**Worked example: a target density among crystals of space group Pmm2 that contain sulfur**

Exercise: which of 9 crystals of space group Pmm2 that contain sulfur has a density of 4.710 g/cm³, within 0.050 g/cm³? The density is calculated with PBE in the unnamed plane-wave code, one candidate at a time. The table below lists the mean atomic mass of each candidate, known in advance.

```
candidate   mean atomic mass (u)
Zr2HfGeS8                     58
Cd4SeS3                       78
ZnCd3Se2S2                    78
Hf3TiS8                       70
NaInTeS                       74
NaSbTeS                       76
TiSnPb2S6                     77
NaBiTeS                       98
MgZn2S3                       42
```

Guide: in earlier results for crystals of space group Pmm2 that contain sulfur, the density is mostly higher where the mean atomic mass is higher.

We start with MgZn2S3: 3.292 g/cm³.

Since the value is too low, NaInTeS follows, its mean atomic mass being higher at 74 u. It yields 4.816 g/cm³.

Linear estimate from the last two results: a mean atomic mass of about 72 u. The closest remaining candidate is Hf3TiS8, at 70 u. It gives 4.383 g/cm³.

The results so far and the rule guiding the search place the mean atomic mass of the wanted crystal between 70 u and 74 u. No untried candidate lies in this range, so the search ends without a match. The closest result was that of NaInTeS, at 4.816 g/cm³.